Searching crystals that contain molybdenum for one with a wanted maximum zone-centre phonon frequency without LO shift

I looked for a crystal with a maximum zone-centre phonon frequency without LO shift of 825 cm⁻¹, within 20 cm⁻¹, among 14 crystals that contain molybdenum, working through them one at a time with MACE-MPA-0 in MACE 0.3.16. The following table gives the mean nearest-neighbour distance of all the candidates, as found in earlier calculations.

| candidate | structure | mean nearest-neighbour distance (Å) |
|---|---|---|
| Re3MoO12 | Pmmm | 1.890 |
| ZrTiMo2N4 | P3m1 | 2.175 |
| NbW2Mo3 | C2/m | 2.744 |
| WMoN2 | R3 | 2.171 |
| RuMoSiC | P3m1 | 2.252 |
| NbMo3 | P2/m | 2.751 |
| KLaMoO4 | I4mm | 2.150 |
| W2Mo | P-3m1 | 2.742 |
| MoTeO6 | P4/mmm | 1.915 |
| NbMo | CsCl type | 2.800 |
| TiMo2N3 | P-6m2 | 2.159 |
| Ti2NbMoN4 | P4/mmm | 2.107 |
| TiCr3Mo4N8 | P3m1 | 2.107 |
| Ta2Co7Mo4 | R3m | 2.486 |

Since earlier results for crystals that contain molybdenum show that a larger mean nearest-neighbour distance mostly comes with a lower maximum zone-centre phonon frequency without LO shift, I let this guide the choice.

To begin with I took W2Mo, which gave 225 cm⁻¹. That is too low, so next I took a crystal with a smaller mean nearest-neighbour distance: MoTeO6, whose mean nearest-neighbour distance is 1.915 Å. It gave 754 cm⁻¹. This was too low, which called for a smaller mean nearest-neighbour distance. I chose Re3MoO12 at 1.890 Å, and the result was 839 cm⁻¹. That makes this crystal the one being looked for, and the search stops here.